The aim was to find which of 11 crystals of space group R3m that contain oxygen has a volume per atom of 11.3 Å³, within 0.1 Å³. Candidates were calculated one after another using LDA in SIESTA 5.4.2. Each candidate is listed below with its known mean atomic mass.

| candidate | mean atomic mass (u) |
|---|---|
| MnNiAs2O6 | 35.9 |
| CaSnO3 | 41.4 |
| TiBiO3 | 61.0 |
| AlCuO2 | 30.6 |
| GaCuO2 | 41.3 |
| WO2 | 71.9 |
| AlBiO3 | 56.8 |
| BaHfO2 | 87.0 |
| InCuO2 | 52.6 |
| MoO2 | 42.6 |
| MgAl2O4 | 20.3 |

In earlier results for crystals of space group R3m that contain oxygen, crystals whose mean atomic mass is higher mostly have a larger volume per atom. We rely on this trend when selecting candidates.

The first calculation, for GaCuO2, gave 11.5 Å³. Since the value was above the target, we chose a crystal with a lower mean atomic mass. The choice was AlCuO2, at 30.6 u, which gave 10.6 Å³. Since the value was below the target, we chose a crystal with a higher mean atomic mass. The choice was MnNiAs2O6, at 35.9 u, which gave 11.3 Å³. It is therefore the crystal that was looked for. The search required three runs.